We search 11 crystals of space group P3m1 for a band gap of 0.884 eV, within 0.100 eV. One candidate is calculated at a time, with G0W0@PBE in VASP. The crystal structures were relaxed with PBEsol before these calculations.

Each candidate's mean atomic mass is already known. It is listed below.

| candidate | mean atomic mass (u) |
|---|---|
| Al2SbP | 52 |
| Al2BP3 | 26 |
| LiAgB2H8 | 12 |
| ZnCdTeSe | 96 |
| Sc2GaBN4 | 28 |
| MgZnCdO3 | 42 |
| LaAlAsP | 68 |
| KLaZnH6 | 28 |
| B3SbAs2 | 51 |
| MgZnPI | 62 |
| AlGa4InN6 | 42 |

The choice follows a trend seen in earlier results for crystals of space group P3m1. When the mean atomic mass is higher, the band gap is mostly smaller.

The search begins with AlGa4InN6, which gives 2.021 eV.

Too high. We pick a candidate with a higher mean atomic mass, LaAlAsP (68 u). The result is 0.637 eV.

By a straight line through the last two points, the target lies at a mean atomic mass near 63 u. We pick MgZnPI, with 62 u. It gives 1.955 eV.

No crystal was found. The mean atomic mass of the wanted crystal is expected to lie between 62 u and 68 u, given the results and the rule that guided the search. None of the remaining candidates falls there. The nearest value came from LaAlAsP: 0.637 eV. The search used three runs in total.